**Biaxial strain in the (001) plane as a control parameter for the mean nearest-neighbour distance of Al4B3P7 (Cm)**

This section determines which biaxial strain in the (001) plane brings the mean nearest-neighbour distance of Al4B3P7 (Cm) to 2.1114 Å within 0.0005 Å, using PBE in VASP 6.6.1. Calculations are available only at -0.5, 0, +0.5 and +1 %.

Beginning at 0 %, the calculation returns 2.1149 Å. So far the value is too high. It is known that stretching a crystal usually moves its atoms apart. The next run accordingly used -0.5 % and obtained 2.1115 Å. This meets the target 2.1114 Å within the tolerance, and no further run is needed.